Target for this search: a mean nearest-neighbour distance of 2.3504 Å for Zn3SeS2 (Cm), within 0.0005 Å, set by choosing the strain along [100] under uniaxial stress. The runs are done with r2SCAN in VASP. We can run the calculations at -2.4, -1.6, -0.8 and 0 %, and at no other settings.

A first run at -1.6 % comes out at 2.3441 Å. So far the result is too low. It is known that stretching a crystal usually moves its atoms apart. Following this, the search moves to -0.8 % and obtains 2.3473 Å. The linear estimate through the last two points is about -0.03 %. At 0 %, the nearest setting available, the result is 2.3505 Å. With this result inside the tolerance, no further runs are needed.